**Adjusting biaxial strain in the (0001) plane to obtain a given density for ZnO (wurtzite)**

The question is at which biaxial strain in the (0001) plane the density of ZnO (wurtzite) reaches 5.56 g/cm³, within 0.01 g/cm³. I answer it with PW91 calculations in VASP 6.6.1. The set of settings I can compute is fixed to -1.5, -1, -0.5 and 0 %, and no other setting can be checked.

My first calculation is at 0 %, with a result of 5.47 g/cm³. The result so far is too low. Since stretching a crystal usually lowers its density, I move to -1 %, which gives 5.53 g/cm³.

The linear estimate from the last two runs is about -1.50 %. The closest setting is -1.5 %. It gives 5.56 g/cm³. This is close enough to 5.56 g/cm³, so no further run is needed.

Below, the runs described in this protocol are given in the order in which I made them.

```
strain (%),density (g/cm³)
0,5.47
-1,5.53
-1.5,5.56
```